Calculations with r2SCAN in VASP 6.6.1 are used to track down the pressure at which the lattice parameter b of NbWSi3Ge (Cm) comes to 3.2476 Å, allowing a margin of 0.0020 Å. Because runs can only be performed at 0, 2, 4 and 8 GPa, the question comes down to choosing among these settings.

The first run, at 0 GPa, gives 3.2703 Å.
So far the result is too high. Physics offers a guide here: pressure usually shortens the lattice parameters. Following that hint, the next run uses 4 GPa and yields 3.2474 Å.
This is within the tolerance of the target value, so no further runs are needed.
Between the runs, the value would hit exactly 3.2476 Å at about 3.97 GPa.